Using the unnamed code at the BLYP level, I search 12 crystals of two elements for a density of 4.92 g/cm³, with a tolerance of 0.40 g/cm³, calculating one candidate at a time. I use the known mean atomic mass of the candidates, given below, to guide the search.

```
candidate         mean atomic mass (u)
SnAs (rock salt)                 96.82
PbS (rock salt)                 119.63
VO2 (rutile)                     27.65
TiC (rock salt)                  29.94
GaAs (I-4m2)                     72.32
Ta3Cu (I4/mmm)                  151.60
TlF (rock salt)                 111.69
WC (rock salt)                   97.93
BP (zinc blende)                 20.89
BN (wurtzite)                    12.41
PbTe (rock salt)                167.40
PbSe (rock salt)                143.09
```

In earlier results for crystals of two elements, candidates with a higher mean atomic mass mostly showed a higher density. I choose the next candidate accordingly. I start with GaAs, whose density comes out as 5.57 g/cm³. With the result above the target, I move to VO2, whose mean atomic mass of 27.65 u is lower. The calculation gives 4.49 g/cm³. A linear estimate from the last two points gives a mean atomic mass of about 45.44 u. I therefore calculate TiC, with 29.94 u the closest remaining, and get 4.73 g/cm³. The value agrees with 4.92 g/cm³ within the tolerance, so this crystal is the answer to the search.